This search looks for a crystal with a lattice parameter a of 6.1521 Å, within 0.0200 Å, among 9 crystals of space group R3 that contain chlorine. The lattice parameter a is calculated with rev-vdW-DF2 in VASP, one candidate at a time.

The table below gives the known mean atomic mass of each candidate.

| candidate | mean atomic mass (u) |
|---|---|
| CrRuCl6 | 46 |
| NiSnCl6 | 49 |
| MnSiCl6 | 37 |
| MnGeCl6 | 43 |
| Cr2Cl3F3 | 33 |
| MnSnCl6 | 48 |
| MnPbCl6 | 59 |
| LiTaAuCl6 | 66 |
| CrNiCl6 | 40 |

Among crystals of space group R3 that contain chlorine, a higher mean atomic mass mostly goes with a larger lattice parameter a. The search uses this to choose the next candidate.

1. The search begins with Cr2Cl3F3, which gives a lattice parameter a of 5.6000 Å.
2. The result lies below the target. The search moves to a higher mean atomic mass. The next candidate is NiSnCl6, with 49 u. It yields 6.1492 Å.

The sought crystal has been found. No further candidates are checked.